The question is which of 8 crystals that contain tin has an effective hole mass of 1.19 mₑ, within 0.06 mₑ. We calculate the effective hole mass with RPBE in GPAW, one candidate at a time. Just so it's clear, the relaxation of the structures was done earlier, with PBE.

From earlier calculations, we already know the band gap of each candidate:

| candidate | band gap (eV) |
|---|---|
| Si2GeSnO8 (Pmmm) | 1.598 |
| Ge8Sn4Te8SeS3 (P3m1) | 0.579 |
| Ge8Sn4Te8Se3S (P3m1) | 0.560 |
| GeSnO3 (Amm2) | 1.089 |
| Si4Ge5Sn (Imm2) | 0.350 |
| SiSnC2 (P6_3mc) | 1.586 |
| Sr2TiSnO6 (P4/m) | 2.452 |
| Si5GeSnC5 (R3) | 1.625 |

Earlier results for crystals that contain tin show that those with a larger band gap mostly have a larger effective hole mass. That gives us a way to choose the next candidate.

We start with SiSnC2, and its effective hole mass comes out at 0.48 mₑ.

We're under the target, so the next candidate should have a larger band gap. Sr2TiSnO6 has 2.452 eV, and it comes out at 1.18 mₑ.

This result falls within the tolerance, which makes this crystal the one being looked for.